## Finding the strain along [11-20] under uniaxial stress that gives Cu (hcp) a chosen mean nearest-neighbour distance

The question is at which strain along [11-20] under uniaxial stress the mean nearest-neighbour distance of Cu (hcp) reaches 2.5392 Å, within 0.0008 Å. Calculations with PBE in SIESTA answer it. Values can be obtained at 0, +1, +2 and +3 %, but not in between.

The first run, at 0 %, gives 2.5544 Å. Too high a result at the end of the range leaves only one direction open. The first run gave such a result. The next run therefore uses +2 %. It yields 2.5463 Å.

A straight line through the last two runs reaches the target at about +3.8 %. The nearest setting available is +3 %. It gives 2.5391 Å. This meets the target of 2.5392 Å within the tolerance. The search is complete.

Every run described so far appears in the table below, in the order in which it was done.

| strain (%) | mean nearest-neighbour distance (Å) |
|---|---|
| 0 | 2.5544 |
| 2 | 2.5463 |
| 3 | 2.5391 |